### The strain along [001] under uniaxial stress at which Si5C (I-4m2) reaches the wanted mean nearest-neighbour distance

The mean nearest-neighbour distance of Si5C (I-4m2) should come to 2.154 Å, within 0.001 Å. I searched for the strain along [001] under uniaxial stress that does this, using PBEsol in the unnamed code. We can only run it at -2, -1, 0, +1 and +2 %.

At 0 %, the result was 2.159 Å.

We are too high at this point. It is known that stretching a crystal usually moves its atoms apart. That points to -2 %, which gives 2.154 Å.

This lies within the tolerance of the target. The search took two runs.